For SiC (zinc blende), the mean nearest-neighbour distance depends on the share of C replaced by Ge. This search finds the share of C replaced by Ge that gives a mean nearest-neighbour distance of 1.999 Å, within 0.030 Å. The calculations are done with PBE in Quantum ESPRESSO. Runs are possible only at the following settings: 0, 25, 50, 75 and 100 %.

The first run is at 75 %. It gives 2.164 Å. The first value exceeds the target. To find the direction, a second run is made at 100 %. Its result is 2.424 Å. The last two results define a straight line. This line meets the target at about 59 %. The next run uses the nearest setting, 50 %, and gives 2.080 Å. The value approached the target but did not reach it. The setting is moved further, to 25 %. There the value is 2.004 Å. With 2.004 Å, the run at 25 % satisfies the target. No further runs are needed. The search used four runs.